The biaxial strain in the (100) plane at which ZrHfO4 (Pc) attains a specified volume per atom

The volume per atom of ZrHfO4 (Pc) is to be brought to 11.8 Å³, within 0.1 Å³, by adjusting the biaxial strain in the (100) plane. All runs use PBEsol in SIESTA 5.4.2. The runs were restricted to -2, -1, 0, +1 and +2 %, and no other settings can be evaluated.

Starting at 0 %, the value obtained is 11.5 Å³.

At this stage the result is too low. It is known that stretching a crystal usually gives it more volume. The search therefore moves to +1 %, where the value is 11.6 Å³.

On a linear estimate from the last two runs, about +3.0 % is required. The run at +2 %, closest to this, gives 11.8 Å³.

The target is thereby reached within the tolerance, which ends the search after a total of three runs.